# Locating the biaxial strain in its plane at which SbAsN2 (single layer) reached the desired electron affinity

The search concerned SbAsN2 (single layer): at which biaxial strain in its plane would its electron affinity be 2.72 eV, within 0.01 eV? It was carried out with HSE06@PBE in GPAW 26.7.0. The atomic positions and cells had been relaxed with PBE before the present calculations were made. No settings other than 0, +0.75, +1.5 and +2.25 % could be used for the runs.

Starting at +1.5 %, the calculation gave 2.77 eV. As the result lay above the target and the direction was not yet known, a second run was made at +2.25 %. This gave 2.82 eV. By a linear estimate through the last two points, the target lay at about +0.75 %. At +0.75 %, the nearest setting that could be used, the result was 2.74 eV. The last step had gone the right way but not far enough, so the next run went further, to 0 %, and gave 2.72 eV. With this value inside the tolerance, the search was complete after four runs.